The in-plane stress of BaAl4 (I4/mmm) as a function of biaxial strain in the (001) plane: locating the target

We want the biaxial strain in the (001) plane at which the in-plane stress of BaAl4 (I4/mmm) comes to -0.743 GPa, give or take 0.100 GPa, and we are finding it with PET-OMAD-S in UPET 0.3.1. We can carry out the calculations at -1.5, -0.75, +0.75 and +1.5 %, and at no other settings.

At -1.5 %, the starting point, the result is -1.386 GPa. So far the result is too low. Since more stretching needs more tensile stress, we moved to +0.75 % next, and that gave 0.737 GPa. A linear estimate from the last two runs points to about -0.82 %. The nearest available setting is -0.75 %, and it gives -0.675 GPa. That does it. At -0.75 % the result is -0.675 GPa, which meets the target of -0.743 GPa, after three runs in total.